The aim is to find the biaxial strain in the (100) plane that brings the in-plane stress of Cu2SnS3 (Cc) to -0.9 GPa, to within 0.2 GPa. Each run is a calculation with MACE-MPA-0 in MACE 0.3.16. Calculations are available only at -1.6, -0.8, +0.8 and +1.6 %.

The calculation at +1.6 %, the first in the series, gives 1.8 GPa. The value found up to this point is too high. More stretching needs more tensile stress, so the search moves to +0.8 %, where the result is 0.9 GPa.

The last two runs, joined by a straight line, point to about -0.80 %. The nearest setting on offer is -0.8 %. It gives -1.0 GPa. The target is reached within the tolerance, and the search finishes here.